# A crystal with the wanted electron affinity among films with (11-20) faces that contain carbon

Goal: find a crystal among 10 films with (11-20) faces that contain carbon with an electron affinity of 4.69 eV ± 0.10 eV. Each candidate gets its own LDA run in GPAW. Before these calculations, the structures had been relaxed with PBEsol. Here is the band gap for each candidate, taken from earlier calculations.

```
candidate	crystal structure	film	band gap (eV)
CsKPtC2(11-20)	–	10 Å, Cs at the surface	0.9
In2CS(11-20)	R3m	5.7 Å	0.4
B2CS(11-20)	R3m	8.7 Å	0.6
Al2TeC(11-20)	R3m	3.6 Å	1.4
Si6SnC(11-20)	R3m	3.7 Å	0.2
SiGePbC(11-20)	R3m	3.8 Å	0.8
TiSiC2(11-20)	P3m1	9.7 Å	0.9
Si3SnC4(11-20)	P3m1	8.0 Å	0.2
VInC2(11-20)	R3m	10.2 Å	0.3
K2PtC2(11-20)	–	10 Å, K at the surface	0.6
```

The choice leans on earlier results for films with (11-20) faces that contain carbon, where a larger band gap has mostly meant a smaller electron affinity. The first run is for TiSiC2(11-20): 3.63 eV. Too low. Going to a smaller band gap, I picked B2CS(11-20) (0.6 eV), which gives 4.18 eV. A straight line through the last two results puts the target at a band gap of about 0.3 eV. Among the remaining candidates, VInC2(11-20) comes nearest, at 0.3 eV. It gives 4.21 eV. The result is below the target, so the next candidate should have a smaller band gap. Si6SnC(11-20) has 0.2 eV and comes out at 4.63 eV. So this crystal is the one, and no further candidates need checking.